### Searching crystals that contain oxygen for a wanted density

We look among 12 crystals that contain oxygen for one with a density of 7.83 g/cm³, within 0.20 g/cm³. Each candidate is calculated separately with SevenNet-0 in SevenNet.

The table lists the mean atomic mass of the candidates, which is known in advance.

```
candidate,mean atomic mass (u)
Zn2CdO3 (R3),49
LaTaPb2O6 (P4/mmm),83
Ca2TiSbO6 (P4/mmm),35
HfO2 (C2/m),70
GaInCdO4 (R3m),52
CaHfSnPbO6 (F-43m),64
LuAlO3 (Imma),50
Na2CuAgO4 (Amm2),35
La2NiSnO6 (P4/mmm),55
Ru2SnPbO6 (P4/mmm),62
HfSiGeSnO8 (Imm2),44
Sr2NiTeO6 (P4/mcc),46
```

Previous results for crystals that contain oxygen indicate that the density is mostly higher when the mean atomic mass is higher. That helps us choose among the candidates. Our first candidate, LaTaPb2O6, gives 8.44 g/cm³. The value exceeds the target. Next is CaHfSnPbO6, with a lower mean atomic mass, namely 64 u. The calculation gives 7.66 g/cm³. So this is the crystal we were looking for.